Candidates are taken from 13 crystals of space group P6_3/mmc and calculated one by one with VASP 6.6.1 at the PBEsol level, until one has a density within 0.4 g/cm³ of 3.1 g/cm³.

The following table lists the known mean atomic mass of each candidate.

```
candidate  mean atomic mass (u)
BaNbS3                       65
TiMo3N4                      49
KLiTe2                       75
Ta3AlC2                      99
Nb2RuC                       75
Cs3CuS                       99
CsCrI3                      113
Al                           27
EuAgAs                      112
GaAu2                       155
CaNi2Si                      46
RbCl                         60
HfZn3                        94
```

In earlier results for crystals of space group P6_3/mmc, mean atomic mass and density mostly rise together: a higher mean atomic mass means a higher density. This informs which candidate is tried.

Candidate 1: Ta3AlC2, result 12.6 g/cm³.

The value is too high. Al, whose mean atomic mass is lower at 27 u, is calculated next and gives 2.8 g/cm³.

This is the crystal being searched for, and the search ends.